For Hf2GeSnO8 (Cmmm), the minimum direct gap is to reach 2.65 eV, within 0.03 eV. The biaxial strain in the (010) plane needed for this is found with r2SCAN calculations in VASP. The available runs are limited to -1.5, -0.75, 0, +0.75 and +1.5 %.

Starting at -0.75 %, the value is 2.79 eV. This is too high. One run does not show which way to go. So a second run is made at 0 %. It gives 2.65 eV. The result is close enough to the target. The search took two runs.